## Adjusting share of Rh replaced by Co to reach a chosen formation energy for HfRh3Ir3As4 (Amm2)

We want the share of Rh replaced by Co that brings the formation energy of HfRh3Ir3As4 (Amm2) to -0.349 eV/atom, give or take 0.009 eV/atom. Calculations with PBE, run in VASP 6.6.1, are used to find it. Worth bearing in mind that runs are limited to 0, 33.3, 66.7 and 100 %.

Starting at 66.7 %, the result is -0.284 eV/atom.

That is too high, and one run does not show which way to go, so a second run is made at 0 %. It gives -0.367 eV/atom.

Between 0 % and 66.7 % the value passes the target, so 33.3 % is tried next. Result: -0.324 eV/atom.

No setting hits the target. 0 % and 33.3 % are neighbours and -0.349 eV/atom lies between their results, but neither is within the tolerance. Closest is 0 % at -0.367 eV/atom. A straight line between the two reaches -0.349 eV/atom at about 14 %.